## Tuning the product of resistivity and mean free path of TaAl3 (I4/mmm) by pressure

The question is which pressure gives TaAl3 (I4/mmm) a product of resistivity and mean free path of 51.396 ×10⁻¹⁶ Ω m², within 0.300 ×10⁻¹⁶ Ω m². Runs at several settings with PBEsol in Quantum ESPRESSO answer it. For reference, the available settings are 0, 4, 8 and 16 GPa, and no others.

The search starts at 0 GPa, with a result of 48.018 ×10⁻¹⁶ Ω m².

Since the first run already used the outermost setting and fell short, only one side of the range is left to try. With 8 GPa, the value comes out at 52.053 ×10⁻¹⁶ Ω m².

The target lies between the results at 0 GPa and 8 GPa, so the next run is at 4 GPa, between the two. It gives 50.452 ×10⁻¹⁶ Ω m².

The search stops here with no setting found. The target of 51.396 ×10⁻¹⁶ Ω m² falls between the results for the neighbouring settings 4 GPa and 8 GPa, but both miss the tolerance. The closest result is 52.053 ×10⁻¹⁶ Ω m², for 8 GPa. Between them, a straight line reaches the target at about 6.4 GPa.

All runs described so far appear in the following table, in the order they were carried out.

```json
[
  {"pressure (GPa)": 0, "resistivity × mean free path (×10⁻¹⁶ Ω m²)": 48.018},
  {"pressure (GPa)": 8, "resistivity × mean free path (×10⁻¹⁶ Ω m²)": 52.053},
  {"pressure (GPa)": 4, "resistivity × mean free path (×10⁻¹⁶ Ω m²)": 50.452}
]
```